For Zr3GeO8 (I-42m), the lattice parameter c depends on the share of Zr replaced by Sn. The search seeks a lattice parameter c of 10.51 Å, within 0.01 Å. The calculations use VASP with PBEsol. Calculations are available only at 0, 33.3, 66.7 and 100 %.

The first run, at 33.3 %, gives 10.44 Å.

This is too low. One run does not show which way to go. A second run is made at 100 %. It gives 10.62 Å.

A straight line through the last two runs reaches the target at about 59 %. The nearest available setting is 66.7 %. It gives 10.51 Å.

This is close enough to the target. The search took three runs in all.